Objective: one of 11 crystals of space group Pmn2_1 with a density of 4.807 g/cm³, to within 0.200 g/cm³. Method: PBE in VASP 6.6.1, one candidate per run. Known values of mean atomic mass for all candidates are as follows.

| candidate | mean atomic mass (u) |
|---|---|
| ZnCd3Se2S2 | 78.08 |
| GaBSb2 | 81.01 |
| Be3CdSe4 | 56.92 |
| Al3InN4 | 31.47 |
| Be3CdS4 | 33.46 |
| Be3CdTe4 | 81.23 |
| ScAl3As4 | 53.20 |
| WTe2 | 146.35 |
| LiTmH4 | 29.98 |
| GeSn2O3 | 59.67 |
| TlPt2 | 198.18 |

Among crystals of space group Pmn2_1, previous calculations indicate that those with a higher mean atomic mass mostly have a higher density, which is used to select the next candidate. The first calculation, for WTe2, yields 8.542 g/cm³. Since the result is too high, the next candidate has a lower mean atomic mass. Be3CdTe4, with 81.23 u, gives 5.277 g/cm³. Assuming a straight line through the last two results, the target lies at a mean atomic mass of about 71.86 u. ZnCd3Se2S2 (78.08 u) is closest and yields 4.928 g/cm³. As this result lies within tolerance of the target value, this crystal is the one sought.